The strain along [001] under uniaxial stress at which Sc6GaBiC2 (P4/mmm) has a volume per atom of 18.69 Å³ (tolerance 0.02 Å³) is determined from a series of PET-MAD-S 1.6 calculations with UPET. Calculations are available only at 0, +1, +2 and +3 %.

An initial calculation at 0 % gives 18.31 Å³.

It is known that stretching a crystal usually gives it more volume. As the value so far is too low, the search continued with +1 %. The result was 18.44 Å³.

The straight line through the previous two results meets the target at roughly +2.9 %, so the next run is at +3 %, the closest setting available. It gives 18.70 Å³.

This meets the target within the tolerance. No further runs were made.